To find the biaxial strain in the (0001) plane giving LiAg5F6 (P-3m1) a density of 6.686 g/cm³ (tolerance 0.010 g/cm³), a series of PBE calculations was carried out in VASP. The settings open to calculation are limited to -3, -2, -1 and 0 %.

The initial calculation, at −3 %, returns 6.851 g/cm³. At this stage the result is too high. It is known that stretching a crystal usually lowers its density, so the search moved to −2 %, which gave 6.765 g/cm³.

A straight line through the last two runs reaches the target at about −1.1 %. The nearest available setting is −1 %, which gives 6.684 g/cm³. This lies within the tolerance, so the search ends here.